Crystals that contain aluminium: identification of a crystal with a specified minimum optical phonon frequency

Task: among 12 crystals that contain aluminium, find one with a minimum optical phonon frequency of 132.49 cm⁻¹ ± 4.00 cm⁻¹. Candidates are calculated one by one with PBEsol in the unnamed code.

Values of bulk modulus for the candidates are known from earlier calculations and are given in the following table.

| candidate | structure | bulk modulus (GPa) |
|---|---|---|
| Al3Rh | P6_3/mmc | 144 |
| Zr3Al3Cu2Pd | P-62m | 138 |
| Al5InP6 | P3m1 | 83 |
| Al4As3P | Amm2 | 76 |
| Al3Cd | P-6m2 | 75 |
| Zn2AlCuS4 | I-42m | 84 |
| AlWC2 | P3m1 | 190 |
| Sc2Al4FeGe2 | I4/mmm | 102 |
| AlGa4Sb5 | R3m | 52 |
| Y3ScAl4In4N12 | P3m1 | 194 |
| SrMg2AlIn | I4mm | 40 |
| Ti2AlO5 | Cmcm | 190 |

In earlier results for crystals that contain aluminium, the minimum optical phonon frequency is mostly higher where the bulk modulus is higher. This was taken as a guide for the search among crystals that contain aluminium. The search begins with AlWC2, which gives 175.51 cm⁻¹. To bring the value down, Zr3Al3Cu2Pd is calculated (bulk modulus 138 GPa, lower): 131.77 cm⁻¹. This matches the target within the tolerance, and the search ends with this crystal.